## Screening crystals that contain bismuth for a target band gap

Using LDA in VASP, we look for a crystal with a band gap of 2.0 eV, within 0.1 eV, among 11 crystals that contain bismuth. The candidates are calculated one by one. All calculations start from structures relaxed beforehand with PBEsol.

The table below lists the mean atomic mass of each candidate, which is already known.

```
candidate     structure  mean atomic mass (u)
PtBi2              Pa-3                   204
Y2Bi3SbBr2O8       I4mm                    76
Tl2BiAsCl8         Immm                    81
NbBi2O6            Pbca                    67
Au4SiPbBi2P2       Amm2                   150
Li2Mg2BiAs         P4mm                    58
AlGa2BiO6            Cm                    47
K2BiSbTe4          C2/m                   115
LiBiO3             R-3c                    53
LiMgBi           P4/nmm                    80
BiSbP2O8             Pm                    43
```

To choose the next candidate, we use a trend seen in earlier results for crystals that contain bismuth: those with a higher mean atomic mass mostly have a smaller band gap.

First we calculate Au4SiPbBi2P2 and obtain 0.0 eV.

We need a higher result, which points to a lower mean atomic mass. Li2Mg2BiAs, with 58 u, gives 0.0 eV.

Too low. Next is AlGa2BiO6, whose mean atomic mass is lower, at 47 u. Its result is 2.0 eV.

This lies within the tolerance of the target, so we have found our crystal.